The pressure at which GaSb (zinc blende) has a mean nearest-neighbour distance of 2.629 Å (tolerance 0.002 Å) is determined from a series of PBEsol calculations with VASP. Calculations are available only at 0, 0.5, 1 and 2 GPa.

Run 1: 2 GPa, result 2.615 Å.

It is known that pressure usually brings the atoms closer together. As the value so far is too low, the search continued with 0.5 GPa. The result was 2.638 Å.

The straight line through the previous two results meets the target at roughly 1.09 GPa, so the next run is at 1 GPa, the closest setting available. It gives 2.630 Å.

This meets the target within the tolerance. No further runs were made.